**In search of the right strain along [001] under uniaxial stress: the band gap of HfO2 (P4_2/nmc)**

The aim here is to find the strain along [001] under uniaxial stress at which HfO2 (P4_2/nmc) attains a band gap of 6.37 eV, to within 0.01 eV. The answer comes from calculations with HSE06@PBE, run in GPAW. The geometries were not optimised in these calculations but taken from an earlier relaxation with PBEsol. Within this study, a crystal can be computed at -2, -1, 0, +1 and +2 % only.

A first calculation at 0 % yields 6.40 eV. The value exceeds the target. Since one point alone gives no direction, a further run follows at −2 %, yielding 6.32 eV. A straight line through the last two runs reaches the target at about −0.8 %. The nearest available setting is −1 %, which gives 6.37 eV. With this result inside the tolerance, the search is complete after three runs.

Taken together, the runs described above are set out in the table that follows, in chronological order.

| strain (%) | band gap (eV) |
|---|---|
| 0 | 6.40 |
| −2 | 6.32 |
| −1 | 6.37 |